Pressure as a route to a target lattice parameter a in IrSn2 (fluorite)

At what pressure does the lattice parameter a of IrSn2 (fluorite) reach 6.270 Å within 0.003 Å? Runs with SCAN in VASP 6.6.1 settle this. Calculations are available only at 0, 1, 2 and 4 GPa, so the answer must be chosen from these settings.

In the first run, at 4 GPa, the value obtained is 6.243 Å. It is known that pressure usually shortens the lattice parameters. The present value is too low, so the search moves to 2 GPa and obtains 6.269 Å. The result is within the tolerance, which ends the search after two runs.